**Finding the pressure that gives MgTiO3 (R-3) a chosen lattice parameter a**

In this part I wanted to find out at which pressure the lattice parameter a of MgTiO3 (R-3) reaches 5.0614 Å, within 0.0030 Å. To answer this I ran calculations with PBE in GPAW 26.7.0. I could only run the calculations at 0, 2.5, 5 and 7.5 GPa.

I began with a run at 0 GPa, which gave 5.1004 Å. Because pressure usually shortens the lattice parameters, and my value was too high, I tried 5 GPa next and obtained 5.0596 Å. Because this result is within the tolerance of the target, I did not need any further runs. From an interpolation between the runs, 5.0614 Å itself would be reached at about 4.78 GPa.